The question was at which shear strain between [1-100] and [0001] the Fermi velocity of CoPtO2 (R-3m) reaches 6.269 ×10⁵ m/s, to within 0.004 ×10⁵ m/s. I've tried to answer it with PBEsol calculations in the unnamed plane-wave code. Bear in mind that the only settings available for runs are 0, +1.12, +2.25 and +3.38 %.

At 0 %, the starting point, the result was 6.277 ×10⁵ m/s.

The first run used a setting at one end of the range, and its result was too high. That leaves only the settings on one side, so I tried +2.25 % next, which gave 6.236 ×10⁵ m/s.

With the target somewhere between the values at 0 % and +2.25 %, the obvious next step was a run at +1.12 %. It came out at 6.267 ×10⁵ m/s.

That falls within the tolerance, so no further runs were needed.

Exactly 6.269 ×10⁵ m/s would, by interpolation between the runs, correspond to about +0.90 %.